Task: find the biaxial strain in the (100) plane at which TiTa (P4/nmm) has a density of 10.426 g/cm³, within 0.020 g/cm³. The runs use EAM in LAMMPS. The choice of setting is limited to -3, -1.5, 0, +1.5 and +3 %.

Start at 0 %. The result is 10.596 g/cm³.

The result is too high. Recall that stretching a crystal usually lowers its density. We therefore try +3 % and get 10.433 g/cm³.

The value lies within the tolerance, so we stop.